The question is which of 11 crystals of four elements reaches a formation energy of -1.84 eV/atom, with a tolerance of 0.10 eV/atom. Candidates are calculated individually with MACE-MPA-0 in MACE.

Earlier calculations provide the volume per atom of all candidates. They are collected in the table below.

| candidate | volume per atom (Å³) |
|---|---|
| Mg2SiH2O5 (Imm2) | 12.040 |
| Cd2Pb2SeS3 (P3m1) | 31.436 |
| Ni3PtSiGe3 (Pm) | 14.148 |
| Sr3NbRu2O9 (Cmmm) | 13.040 |
| CoPd3Si2Ge2 (Pm) | 14.698 |
| NaLaHf2O6 (Amm2) | 13.945 |
| Ni6Ag2BiSb (Pmm2) | 15.943 |
| AlIn3Sb3N (P3m1) | 29.240 |
| Sr2RuBiO6 (Fm-3m) | 15.179 |
| ScNiPtSi2 (I4mm) | 15.233 |
| Al4Sb2PN (R3m) | 21.816 |

In earlier results for crystals of four elements, the volume per atom and the formation energy mostly rise together: a larger volume per atom comes with a higher formation energy. This is used to select candidates.

The first candidate is Mg2SiH2O5, with a formation energy of -2.42 eV/atom. Since the value is below the target, a crystal with a larger volume per atom is chosen next. This is ScNiPtSi2 (15.233 Å³), which gives -0.77 eV/atom. Joining the two most recent results by a straight line indicates a volume per atom of about 13.162 Å³. Among those left, Sr3NbRu2O9 (13.040 Å³) lies nearest and gives -2.29 eV/atom. Fitting a straight line to the last two points gives a target volume per atom near 13.689 Å³. NaLaHf2O6, with 13.945 Å³, is the nearest candidate left and gives -3.42 eV/atom. Contrary to the expected trend, NaLaHf2O6 moved the value away from the target. The volume per atom is therefore not the only factor, and the search goes on. To bring the value up, Sr2RuBiO6 is calculated next, with a larger volume per atom of 15.179 Å³. It yields -1.89 eV/atom. This crystal meets the target, which ends the search.